A search over the biaxial strain in the (10-10) plane for a wanted mean nearest-neighbour distance of Ta2CS (R-3m)

The question here is which biaxial strain in the (10-10) plane gives Ta2CS (R-3m) a mean nearest-neighbour distance of 2.2623 Å, to within 0.0020 Å. Calculations with PET-OMAD-S, run in UPET, are used to answer it. Within this protocol, a run can be made at each of -3.6, -2.4, -1.2 and 0 %, and at no setting outside this list.

The first run, at 0 %, gives 2.2864 Å.

The present result is too high, and stretching a crystal usually moves its atoms apart. This points to −2.4 % as the next setting. There the value comes out at 2.2633 Å. With this the target of 2.2623 Å is met within the tolerance, and the search is complete.